### Search among crystals of space group Pm-3m that contain sulfur for a target Young's modulus

Among 9 crystals of space group Pm-3m that contain sulfur, we look for one with a Young's modulus of 46 GPa within 3 GPa. The Young's modulus is calculated for one candidate at a time with PET-OMAD-S in UPET 0.3.1.

The formation energy of each candidate is known from earlier calculations. The values are listed below.

```
candidate	formation energy (eV/atom)
Y4SeS3	-2.067
Sr3PbS4	-1.804
La4Te3S	-1.504
Sc4SeS3	-1.930
SrPb3S4	-0.979
MgPb3S4	-0.685
Y3ScS4	-2.101
La4SeS3	-2.007
K8Se3S	-1.087
```

Earlier results for crystals of space group Pm-3m that contain sulfur show that those with a higher formation energy mostly have a lower Young's modulus. This guides the choice among the candidates. The first candidate is Sr3PbS4, with a Young's modulus of 76 GPa. Too high a result calls for a higher formation energy. The candidate La4Te3S, at -1.504 eV/atom, gives 46 GPa. The crystal therefore meets the target. No further candidates were examined.